Finding the pressure at which AlInAsP (Pmm2) reaches a target lattice parameter a

The aim was to find the pressure that brings the lattice parameter a of AlInAsP (Pmm2) to 4.056 Å, within a tolerance of 0.001 Å, on the basis of SCAN calculations carried out in GPAW. Runs can be carried out only at 0, 0.5, 1 and 1.5 GPa, with no intermediate settings.

The search starts at 0 GPa with a result of 4.064 Å. It is known that pressure usually shortens the lattice parameters. As the value reached so far is too high, the search moves to the side this points to, where 0.5 GPa gives 4.056 Å. The value is within the tolerance, which ends the search.